The aim is a mean nearest-neighbour distance of 2.3875 Å (tolerance 0.0030 Å) for TiNiSi (half-Heusler), to be reached by adjusting the pressure. All runs are carried out with UPET at the PET-OMat-S level. No settings other than 0, 5, 10 and 15 GPa are available for runs.

The first run, at 0 GPa, gives 2.4149 Å. Because pressure usually brings the atoms closer together, a value that is too high indicates on which side the search should continue. Accordingly, 10 GPa is tried next, and 2.3683 Å is obtained. A linear estimate from the last two results places the target near 5.9 GPa. The closest setting available is 5 GPa, which yields 2.3879 Å. The tolerance is met, and no further runs are needed. In all, three runs were made.